## Finding a crystal with a set effective hole mass among crystals that contain aluminium

The question for this entry: which of 13 crystals that contain aluminium has an effective hole mass of 0.397 mₑ, within 0.020 mₑ? We calculate the effective hole mass with PBEsol+D3 in SIESTA, one candidate at a time.

Before starting, it helps to have the minimum direct gap of each candidate at hand. These values come from earlier calculations:

```
candidate   structure  minimum direct gap (eV)
Al2CS            P3m1                     2.24
AlGa4As4P          Cm                     1.08
Al3AsP2          Imm2                     1.46
AlIn2N3          P3m1                     0.39
Al2SbP           P3m1                     0.32
Al2InAs3         P3m1                     0.95
Ga3AlAs4        I-42m                     0.90
Al2GaAs3        I-4m2                     1.35
Al2InP3          P3m1                     2.01
Al5InP6          P31m                     2.13
Al2SeS            R3m                     2.36
AlN         NiAs type                     5.15
Al6SbAs2P3         Cm                     0.75
```

Among crystals that contain aluminium, a larger minimum direct gap mostly goes with a larger effective hole mass, according to earlier results. This tells us where to look first.

1. We begin with Al3AsP2 and obtain 0.304 mₑ.
2. Below target, so we go to Al5InP6, whose minimum direct gap is larger at 2.13 eV. Result: 0.402 mₑ.

That meets the target of 0.397 mₑ within the tolerance, and the search stops here.